Matching a target band gap within crystals that contain barium

This search covers 10 crystals that contain barium. It looks for a band gap of 3.84 eV, within 0.20 eV. Each run is a PBE calculation in VASP for a single candidate.

Earlier calculations give the formation energy for every candidate. The table lists them.

```
candidate      structure  formation energy (eV/atom)
BaAs2             P6/mmm                       -0.75
BaSrHf2O6          I-42m                       -3.38
BaSrHfTiO6          Pmmm                       -3.24
BaSrBi2Sb2            Cm                       -0.56
BaHfAl2O6            R32                       -2.85
BaZrAl4Au4          P4mm                       -0.53
BaZn4Si3          P4/mmm                       -0.17
Ba4ZrHfPb2O12     P4/mmm                       -2.50
Ba3Zr2HfO9          Cmmm                       -3.32
BaCaHf2O6          I-42m                       -3.35
```

For crystals that contain barium, earlier results link the formation energy to the band gap. A higher formation energy mostly means a smaller band gap. Candidates are chosen accordingly. BaSrBi2Sb2 is calculated first. It gives 0.00 eV. Since the value is too low, BaSrHf2O6 follows. Its formation energy of -3.38 eV/atom is lower. The calculation gives 3.85 eV. This crystal is the one sought. The search ends after two runs.